Screening films with (101) faces for a crystal with a given ionisation energy

Using LDA in VASP, we compute the ionisation energy of 8 films with (101) faces one by one until a candidate reaches 8.52 eV within 0.10 eV.

For each candidate, the mean nearest-neighbour distance is known from earlier calculations, as the following table shows.

```
candidate      crystal structure                    film  mean nearest-neighbour distance (Å)
Mg4SiGe(101)              P4/mmm                   3.6 Å                                 2.67
Bi2SeO2(101)              I4/mmm                   3.7 Å                                 2.27
GeO2(101)                 rutile                   4.8 Å                                 1.74
YClO(101)                 P4/nmm                   9.9 Å                                 2.37
SiO2(101)               P4_12_12                   8.0 Å                                 1.62
Ge3Se2O4(101)                  –  7 Å, Se at the surface                                 1.97
InTlSe2(101)              I4/mcm                   7.6 Å                                 2.67
Ge3S2O4(101)                   –   7 Å, S at the surface                                 1.94
```

The choice of candidates follows a trend seen in earlier results for films with (101) faces. In these, a larger mean nearest-neighbour distance usually comes with a lower ionisation energy.

Mg4SiGe(101) comes first, with a calculated ionisation energy of 3.68 eV. The result lies below the target, which points to SiO2(101) with its smaller mean nearest-neighbour distance of 1.62 Å. It yields 8.91 eV. From a straight line through the two most recent results, the target corresponds to a mean nearest-neighbour distance of about 1.70 Å. The closest remaining crystal is GeO2(101) (1.74 Å), with a result of 8.55 eV. This crystal is therefore the one we look for, and the search ends.